## Search among crystals of space group C2/m for a crystal with a given density

This search looked for a crystal among 10 crystals of space group C2/m whose density was 3.874 g/cm³ to within 0.400 g/cm³. Each candidate was calculated separately with WC in SIESTA 5.4.2. Values of mean atomic mass, available in advance for all candidates, are listed here.

| candidate | mean atomic mass (u) |
|---|---|
| Mg3CdF8 | 28.11 |
| TiPtSn2Se8 | 92.68 |
| KNbO3 | 36.00 |
| LuInO3 | 67.56 |
| SnPb2O6 | 69.90 |
| SnPb5Te6 | 160.03 |
| W6Mo | 171.28 |
| Mg2GeSnO6 | 33.59 |
| Ta6C5 | 104.16 |
| Mn3Zn2O8 | 32.58 |

For crystals of space group C2/m, earlier results indicated that density mostly rose with mean atomic mass, with a higher mean atomic mass giving a higher density. Candidates were chosen accordingly. The first calculation, for TiPtSn2Se8, gave 6.130 g/cm³. Being too high, the value called for a crystal with a lower mean atomic mass. LuInO3, at 67.56 u, was chosen and gave 8.179 g/cm³. The result for LuInO3 did not follow the rule of thumb and moved away from the target. Mean atomic mass was evidently not all that mattered, and further candidates were calculated. Since the last result exceeded the target, Mg3CdF8 was tried next, as its mean atomic mass of 28.11 u was lower. It gave 3.832 g/cm³. With a result within the tolerance around the target of 3.874 g/cm³, this crystal was taken as the match after three runs.